## The pressure at which MgAl2SnO6 (R32) reaches the wanted mean nearest-neighbour distance

In this part we want to find the pressure at which the mean nearest-neighbour distance of MgAl2SnO6 (R32) reaches 1.891 Å, within 0.001 Å. To answer this we ran calculations with SCAN in VASP 6.6.1. Only the settings 0, 4, 8 and 12 GPa were possible for the runs.

At 0 GPa, the result is 1.902 Å. So far the value is too high. We know that pressure usually brings the atoms closer together, so the next step was 4 GPa, which gave 1.891 Å. That is within the tolerance, so the search stops here.